Which of 10 crystals of space group Cm has a density of states near the Fermi level of 0.43 states/eV per atom, within 0.01 states/eV per atom? To answer this, the density of states near the Fermi level is calculated for one candidate at a time with PBEsol in CP2K 2026.2. The geometries come from an earlier relaxation with r2SCAN. For all candidates, the mean atomic mass is known already, as listed here.

```
candidate  mean atomic mass (u)
WMoAs2P2                     82
TaSi3C4                      39
Al3SbPN                      41
W2Si3Ge                      87
W2MoSi5Ge                    75
Si3GeC4                      26
TiSi3C4                      23
NbWAs2P2                     81
PtW2Si3                     108
TaNbN                        96
```

For crystals of space group Cm, earlier results indicate that the density of states near the Fermi level is mostly higher where the mean atomic mass is higher. This trend guides the choice.

As a starting point, W2MoSi5Ge is calculated, giving a density of states near the Fermi level of 0.10 states/eV per atom. A higher mean atomic mass is needed after this low result, and TaNbN, at 96 u, is calculated next, giving 0.37 states/eV per atom. A straight line through the last two results places the target at a mean atomic mass of about 101 u. Of the remaining candidates, PtW2Si3 comes closest (108 u), and it gives 0.46 states/eV per atom. The search ended without a match. Based on the results gathered and the rule that guided the search, the wanted crystal was expected to have a mean atomic mass between 96 u and 108 u, yet none of the untried candidates fell within that range. The closest result was that of PtW2Si3, at 0.46 states/eV per atom.